The goal was to find, among 9 crystals that contain calcium, a crystal with a linear thermal expansion coefficient at 300 K of 18.6 ×10⁻⁶/K, give or take 0.2 ×10⁻⁶/K. Candidates were calculated one by one with r2SCAN in VASP 6.6.1.

Earlier calculations had already given the formation energy of each candidate, as listed below.

| candidate | structure | formation energy (eV/atom) |
|---|---|---|
| Ca3CdF8 | Pm-3m | -3.818 |
| CaCl2 | Pnnm | -2.719 |
| CaF2 | Pnma | -4.226 |
| CaCd3F8 | Pm-3m | -2.934 |
| CaPb3F8 | Pm-3m | -2.993 |
| Ca3PbF8 | Pm-3m | -3.824 |
| Ca5Se4S | Immm | -2.342 |
| CaHgO2 | R-3m | -1.918 |
| CaH2 | Pnma | -0.669 |

Among crystals that contain calcium, a higher formation energy had mostly gone together with a smaller linear thermal expansion coefficient at 300 K in earlier results. The search made use of this.

First came CaHgO2, and its linear thermal expansion coefficient at 300 K turned out to be 8.3 ×10⁻⁶/K.

With the result too low, the next pick was CaF2, whose formation energy was lower at -4.226 eV/atom. It gave 18.5 ×10⁻⁶/K.

This crystal met the target, and the search ended there.